## Screening crystals that contain tantalum by formation energy

Calculations with VASP 6.6.1, using PBEsol, are performed candidate by candidate in order to find which of 13 crystals that contain tantalum has a formation energy of -0.7894 eV/atom, within 0.0500 eV/atom. The mean atomic mass is already known for every candidate and is listed in the following table.

\begin{tabular}{lr}
\hline
candidate & mean atomic mass (u) \\
\hline
TaGe (NiAs type) & 126.79 \\
TiTaC (P3m1) & 80.28 \\
Ta3NbN4O4 (Cm) & 62.98 \\
TaNbW2Mo2 (Amm2) & 138.91 \\
TiTa3Co8 (P-4m2) & 88.52 \\
TiTaSi (Ima2) & 85.63 \\
TaCo6W (P-6m2) & 89.80 \\
TiTaW2 (P4/mmm) & 149.12 \\
TaAl2WN4 (P3m1) & 59.35 \\
Ti2Ta3Si2C3 (R3m) & 73.08 \\
ScTaIn2As2 (F222) & 100.90 \\
HfTaN (Pm) & 124.48 \\
TaRhIr2 (P4/mmm) & 167.07 \\
\hline
\end{tabular}

In earlier results for crystals that contain tantalum, the mean atomic masses and formation energies have mostly risen together, a higher mean atomic mass usually meaning a higher formation energy. The selection follows this pattern.

1. First in line is TiTa3Co8, with a calculated formation energy of -0.2803 eV/atom.
2. This is too high, so a crystal with a lower mean atomic mass is taken next: Ta3NbN4O4, whose mean atomic mass is 62.98 u. It gives -1.9553 eV/atom.
3. A linear estimate places the target at a mean atomic mass of about 80.76 u, and the remaining candidate nearest to it is TiTaC, whose mean atomic mass is 80.28 u. Its result is -0.6405 eV/atom.
4. Joining the last two results by a straight line suggests a mean atomic mass near 78.32 u. Among those left, Ti2Ta3Si2C3 (73.08 u) is the nearest and gives -0.6469 eV/atom.

No crystal meeting the target of -0.7894 eV/atom was found. On the basis of the results and of the rule by which candidates were chosen, its mean atomic mass ought to lie between 62.98 u and 73.08 u. None of the untried candidates falls there, and the closest result, that of Ti2Ta3Si2C3, was -0.6469 eV/atom.